This search targets a lattice parameter c of 4.3221 Å, within 0.0100 Å, for CdP2 (I4_122). The variable is the share of Cd replaced by Zn, and PBEsol calculations in VASP supply each value. Runs are available at 0, 25, 50, 75 and 100 % and at no other settings.

We begin at 25 % and obtain 4.3573 Å. We need a second point to find the direction, as the result is too high. At 50 %, the calculation yields 4.2882 Å. No available setting meets the target. The target of 4.3221 Å lies between the results for 25 % and 50 %, which are neighbours, and 50 % comes closest with 4.2882 Å. Linear interpolation between them places the target near 38 %.